# Ba2SnO4 (I4/mmm): locating the biaxial strain in the (001) plane that yields a chosen minimum direct gap

For Ba2SnO4 (I4/mmm), the biaxial strain in the (001) plane is sought at which the minimum direct gap equals 2.93 eV to within 0.01 eV. The minimum direct gap is calculated with rev-vdW-DF2 using VASP. Only the settings -1.6, -0.8, 0, +0.8 and +1.6 % were available for the calculations.

At +1.6 %, the result was 2.88 eV. Since the first run already sat at the end of the range and fell short of the target, the only settings left to test are on the opposite side. Setting +0.8 % was taken next and gave 2.93 eV. This result falls within the accepted tolerance around the target of 2.93 eV. No further setting was tested.